In this example we search 14 crystals of three elements for one with a volume per atom of 10.408 Å³, within 0.700 Å³. Each candidate's volume per atom is calculated in turn with SevenNet-0 in SevenNet.

We can make use of the mean atomic mass, which is known for every candidate and given in this table.

| candidate | structure | mean atomic mass (u) |
|---|---|---|
| Al4N3F3 | C2 | 20.7 |
| GaAlAs2 | P3m1 | 61.6 |
| SnPbSe2 | P4/nmm | 121.0 |
| NaAuHg | P-6m2 | 140.2 |
| NbPt2Mo5 | P-4m2 | 120.4 |
| ScGaN2 | C2/m | 35.7 |
| Sr2Br2O | Cmmm | 70.2 |
| Co2Ni3Si10 | I4/mmm | 38.3 |
| Si3GeC4 | P3m1 | 25.6 |
| ZrTi2O6 | C222 | 31.4 |
| SiGe6Pb | Amm2 | 83.9 |
| YCu3S3 | R-3 | 53.7 |
| Si3SnO8 | R3m | 27.6 |
| Zn2Sn3O8 | P6_3mc | 47.3 |

We can use earlier results for crystals of three elements here: those with a higher mean atomic mass mostly have a larger volume per atom, so this guides the choice. The first candidate is Sr2Br2O. Its volume per atom comes out as 27.530 Å³. The result is above the target, so the next candidate should have a lower mean atomic mass. We choose Al4N3F3, with 20.7 u, and get 9.770 Å³. That falls within the tolerance, so the search among the crystals is complete.